The uniaxial stress of GaInO3 (R32) is to be brought to −2.608 GPa, within 0.300 GPa, by choosing the strain along [0001] under uniaxial stress. Each run is an r2SCAN calculation in VASP 6.6.1. Only -1.5, -0.75, +0.75 and +1.5 % may be used as settings for the runs.

We start at −0.75 % and obtain −1.708 GPa.
The value so far is too high. Since more stretching needs more tensile stress, the next setting to try is −1.5 %, which gives −3.342 GPa.
The target of −2.608 GPa falls between the results for −1.5 % and −0.75 %, which are adjacent settings, yet neither result is within the tolerance. We therefore report the closest, −1.5 %, at −3.342 GPa. Linear interpolation between the two places the target at roughly −1.16 %.